We search 12 crystals that contain yttrium for a band gap of 3.8 eV, allowing 0.1 eV. The band gap of each candidate is computed separately with PBEsol in VASP 6.6.1. Earlier calculations give the mean nearest-neighbour distance of each candidate:

| candidate | structure | mean nearest-neighbour distance (Å) |
|---|---|---|
| LaYO3 | cubic perovskite | 2.3103 |
| Y3TiN4 | Pm-3m | 2.3543 |
| Y3Al3NiPd2 | P-6 | 2.7113 |
| BaYFeCuO5 | P4mm | 2.0587 |
| Y3SiGeF | Pmm2 | 2.5810 |
| Y5ScTa2O14 | C2/m | 2.0784 |
| Y3ScIn2N6 | Pmmm | 2.3461 |
| Na3CaYS4 | P-43m | 2.6793 |
| Y2CuAgO4 | P-3m1 | 2.0053 |
| KYSn2O6 | P4/mmm | 2.1690 |
| YH3C3O6 | R3m | 1.2787 |
| LaYRu4Si4 | Cmmm | 2.5299 |

The choice is guided by earlier results for crystals that contain yttrium: where the mean nearest-neighbour distance is larger, the band gap is mostly smaller.

The calculation for LaYRu4Si4, the first candidate, yields a band gap of 0.0 eV. The result falls short of the target. We move to a smaller mean nearest-neighbour distance and take YH3C3O6 (1.2787 Å), which yields 3.8 eV. With this, the crystal that was looked for is found.